This memo describes a search among 11 films that contain chromium for a crystal whose maximum atomic spin moment is 2.11 μB, within 0.09 μB. Each candidate is calculated in turn with PBE in GPAW. For each candidate, the mean nearest-neighbour distance has been calculated before. These values are collected in the table below.

```
candidate,crystal structure,film,mean nearest-neighbour distance (Å)
CrFeTe2(010),Imm2,11.4 Å,2.6123
MnCrTe2(11-20),R3m,6.6 Å,2.6558
NaCr2HgSe4(11-20),–,"8 Å, Hg at the surface",2.6025
NaCr2CuSe4(11-20),–,"8 Å, Cu at the surface",2.4223
CrAgSe2(11-20),R3m,7.5 Å,2.4785
CrAs(010),Pnma,5.4 Å,2.4500
CrCuAsBr(11-20),R3m,3.7 Å,2.4284
CrCuS2(11-20),R3m,3.5 Å,2.2507
MnCrB8(100),C2/m,5.4 Å,1.7588
Ti2CrN3(10-10),P-3m1,10.4 Å,1.9792
V3Cr2B10(11-20),–,"8 Å, Cr at the surface",1.8968
```

Since earlier results for films that contain chromium mostly pair a larger mean nearest-neighbour distance with a larger maximum atomic spin moment, the mean nearest-neighbour distance of each candidate serves as a guide to its maximum atomic spin moment. We start with MnCrB8(100), which gives 1.13 μB. Since the value is too low, the next choice is CrCuS2(11-20), with a larger mean nearest-neighbour distance of 2.2507 Å. The result is 2.74 μB. A linear estimate from the last two results places the target near a mean nearest-neighbour distance of 2.0582 Å. The closest remaining candidate is Ti2CrN3(10-10) (1.9792 Å), which gives 2.10 μB. The result lies within the tolerance, which makes this the crystal the search set out to find.